Calculations with WC, performed in Quantum ESPRESSO, are used to locate the biaxial strain in the (001) plane at which SiGe (zinc blende) has a density of 3.972 g/cm³, within 0.006 g/cm³. Calculations are available only at the following settings: -2.25, -1.5, -0.75 and 0 %.

At 0 %, the starting point, the calculation returns 3.939 g/cm³. It is well established that stretching a crystal usually lowers its density. As the current result was too low, the setting -0.75 % was the sensible next choice, and it returned 3.976 g/cm³. The value is acceptably close to 3.972 g/cm³, and no further runs are required. Interpolation suggests that the precise value of 3.972 g/cm³ lies at around -0.669 %.